We look for a crystal with a surface energy of 0.62 J/m², within 0.04 J/m², among 11 films that contain indium. Each candidate is calculated separately with PBE, using VASP.

For each candidate, the mean nearest-neighbour distance has been computed before. The following table lists these values.

```
candidate,crystal structure,film,mean nearest-neighbour distance (Å)
AlGa2In2P5(11-20),R3m,8.0 Å,2.41
InAu(110),P4/mmm,8.0 Å,2.98
Sc3InN4(010),C2/m,6.5 Å,2.09
AlGaInP3(11-20),P3m1,4.0 Å,2.35
In5As4P(100),I-4m2,4.3 Å,2.60
InAlN2(11-20),P3m1,10.0 Å,1.93
CuInS2(110),I-42d,3.9 Å,2.32
GaInN2(010),Pmc2_1,11.8 Å,2.00
Ga2In3As5(010),Cm,8.5 Å,2.54
AlIn2Sb3(100),I-4m2,4.6 Å,2.75
GaIn4Sb3As2(11-20),R3m,9.0 Å,2.70
```

The search is guided by a trend seen in earlier results for films that contain indium, where a larger mean nearest-neighbour distance mostly comes with a lower surface energy.

1. The first calculation, for InAu(110), yields a surface energy of 0.33 J/m².
2. The value is below the target. The next candidate therefore has a smaller mean nearest-neighbour distance: AlIn2Sb3(100), at 2.75 Å, gives 0.34 J/m².
3. The result lies below the target, so the next choice is In5As4P(100), with a smaller mean nearest-neighbour distance of 2.60 Å. This gives 0.38 J/m².
4. As the result falls short of the target, we turn to a crystal with a smaller mean nearest-neighbour distance, namely AlGa2In2P5(11-20) (2.41 Å), which yields 0.62 J/m².

That value is close enough to the target of 0.62 J/m², so this crystal is the one sought.